### Finding the strain along [1-100] under uniaxial stress that gives WMo3Se8 (P-6m2) the wanted uniaxial stress

The goal is a uniaxial stress of -0.8 GPa for WMo3Se8 (P-6m2), within 0.2 GPa. We change the strain along [1-100] under uniaxial stress and calculate the uniaxial stress with PET-MAD-S 1.6+D3(BJ), using UPET. Pick the setting from this list: -1, -0.5, +0.5 and +1 %. Other values cannot be run.

At +0.5 %, the first run gives 0.8 GPa.

The current value is too high. Because more stretching needs more tensile stress, the next setting is -0.5 %. This run gives -0.8 GPa. The result is within the tolerance. The search is done.